This section identifies which of 12 crystals of space group Pm-3m has an effective electron mass of 0.51 mₑ, within 0.01 mₑ. We calculated candidates one by one with PBEsol in VASP. Earlier calculations provide the band gap for all candidates. The table lists them.

| candidate | band gap (eV) |
|---|---|
| K4Br3Cl | 4.48 |
| Na4Br3Cl | 4.27 |
| Li4HCl3 | 4.70 |
| Na3AgBr4 | 1.13 |
| RbK3H4 | 2.91 |
| Ca3ZnO4 | 1.12 |
| Sr4TeSe3 | 1.87 |
| Rb4Br3Cl | 4.35 |
| Ba3PbTe4 | 1.13 |
| Ca3PbSe4 | 1.00 |
| Ca3CdO4 | 1.16 |
| Rb3LiI4 | 3.22 |

For crystals of space group Pm-3m, earlier results show that the effective electron mass is mostly larger where the band gap is larger. The search made use of this.

1. For Ba3PbTe4, the first candidate, the effective electron mass is 0.16 mₑ.
2. To raise the result, we chose Li4HCl3, whose band gap is larger (4.70 eV). This gives 0.51 mₑ.

This is the crystal that was sought.